## Finding the pressure that gives AlB3N4 (Pmm2) a chosen band gap

This section searches for the pressure that brings the band gap of AlB3N4 (Pmm2) to 2.379 eV, to within 0.020 eV, using PBE+D3 calculations in CP2K. The calculations start from structures that had been relaxed beforehand with PBE+D3(BJ). Calculations can be run only at the settings 0, 1.5, 3 and 4.5 GPa, so the answer has to be taken from among these values.

The search starts at 0 GPa, with a result of 2.512 eV. The search began at the edge of the available settings, where the result came out too high. This leaves one direction open, and the run with 1.5 GPa gives 2.389 eV. The result lies within the tolerance, and the search stops here.